**Finding the biaxial strain in the (010) plane at which NbReWMoS8 (Pmm2) reaches a target strain normal to the plane**

Calculations with PBE+D3(BJ) in VASP are used to determine the biaxial strain in the (010) plane at which the strain normal to the plane of NbReWMoS8 (Pmm2) equals 0.352 %, within a tolerance of 0.030 %. The setup permits calculations at -2, -1, +1 and +2 %, and no other values can be chosen.

We begin at +1 % and obtain −0.122 %. The value obtained so far is too low. Since a crystal that is stretched in a plane usually gets thinner across it, the next run uses −1 %, which gives 0.152 %.

From the last two runs, a linear estimate gives about −2.5 %. The next run is made at −2 %, the setting closest to it, with the result 0.354 %. This result lies within the tolerance of the target, and the search ends here.